Here the task is to find, among 13 crystals that contain indium, a crystal whose minimum direct gap is 1.641 eV, with a tolerance of 0.090 eV. Each candidate is calculated separately with G0W0@LDA, running ABINIT. Before these calculations, the structures had been relaxed with another method, namely PBEsol.

What I have to start with is the mean atomic mass of each candidate, listed below.

| candidate | mean atomic mass (u) |
|---|---|
| AlInSbP (Pmm2) | 73.6 |
| AlGaInN3 (P3m1) | 42.3 |
| NbInO4 (Cmmm) | 45.3 |
| GaInP2 (P3m1) | 61.6 |
| Al3InP4 (Amm2) | 40.0 |
| ScGaInN3 (P3m1) | 45.3 |
| Ga2InP3 (P3m1) | 57.9 |
| Al2InP3 (P3m1) | 43.6 |
| Al2InSb3 (P3m1) | 89.0 |
| InBr (Cmcm) | 97.4 |
| Sc2InN3 (P-3m1) | 41.1 |
| Al2InAsP2 (Cm) | 50.9 |
| Al2InAs3 (P3m1) | 65.6 |

I rely on a pattern seen earlier for crystals that contain indium: those with a higher mean atomic mass mostly show a smaller minimum direct gap.

I start with GaInP2, whose minimum direct gap comes out at 1.269 eV.

That is too low, so I turn to a crystal with a lower mean atomic mass: Al2InAsP2, at 50.9 u. It gives 2.301 eV.

From a linear estimate based on the last two results, the target should lie near a mean atomic mass of 57.7 u. The closest remaining candidate is Ga2InP3 (57.9 u). It gives 1.665 eV.

That is within the tolerance, so this is the crystal I was looking for.